Finding the share of O replaced by N that gives CdSnO3 (C2/m) a chosen gap between filled and empty levels

We want to find the share of O replaced by N at which the gap between filled and empty levels of CdSnO3 (C2/m) reaches 0.087 eV, within 0.030 eV. To answer this, we run PBEsol calculations in GPAW. Calculations can be run only at the settings 0, 5.56, 8.33 and 16.67 %.

We begin at 5.56 %, which gives 0.301 eV. Since the result is too high and one run does not show which way to move, a second run follows at 16.67 %. It yields 0.000 eV. With the target between the results at 5.56 % and 16.67 %, the next setting is 8.33 %, which lies between them. There the value is 0.066 eV. With this, the target of 0.087 eV is met within the tolerance, and we stop.